At which biaxial strain in the (0001) plane does the volume per atom of Ti5Al2C3 (R-3m) come to 12.99 Å³, within 0.03 Å³? This is answered with MACE-MPA-0 in MACE 0.3.16. The calculations cover only the settings -3, -2, -1 and 0 %.

The search starts at 0 %. This gives 13.16 Å³.

The next run uses -1 % and gives 12.97 Å³. This choice follows from the last result, which was too high, and from the fact that stretching a crystal usually gives it more volume.

This meets the target of 12.99 Å³ within the tolerance. The search is complete.

By interpolation between the runs, 12.99 Å³ itself would lie at about -0.89 %.